Here the goal is an elastic constant C12 of 90.32 GPa, to within 2.00 GPa, and the candidates are 9 crystals that contain iron. Using BEEF-vdW in VASP, we calculate them one at a time.

From previous calculations, the candidates have these values of mean nearest-neighbour distance:

| candidate | mean nearest-neighbour distance (Å) |
|---|---|
| Fe2CoGe (F-43m) | 2.48 |
| ZnFeCo2 (Heusler) | 2.48 |
| FeSn (CsCl type) | 2.72 |
| Fe2CoSn (F-43m) | 2.60 |
| Fe2CoPb (F-43m) | 2.66 |
| InFeCo2 (Heusler) | 2.60 |
| GaFeCo2 (Heusler) | 2.48 |
| FeCo2Pb (Heusler) | 2.66 |
| AlFe (CsCl type) | 2.49 |

Previous results give us a rule of thumb for crystals that contain iron. When their mean nearest-neighbour distance is larger, their elastic constant C12 is mostly lower, and this guides the choice. We start with ZnFeCo2, which comes out at 148.28 GPa. The value lies above the target. A crystal with a larger mean nearest-neighbour distance should help, so Fe2CoPb (2.66 Å) is next, giving 107.65 GPa. That is too high, so the next pick has a larger mean nearest-neighbour distance: FeSn, at 2.72 Å. It gives 89.51 GPa. With this result, the search is over: this is the crystal we wanted, found after three runs.